We want the pressure at which Al2GaAs3 (Imm2) has a lattice parameter a of 3.94 Å. A tolerance of 0.01 Å is allowed. The runs use LDA in GPAW. The available settings are 0, 1.5, 3, 4.5 and 6 GPa. No other values can be run.

At 0 GPa, the first run gives 3.99 Å. We try 3 GPa next, because the value is too high and pressure usually shortens the lattice parameters. The run gives 3.94 Å. The result lies within the tolerance, so the search is over.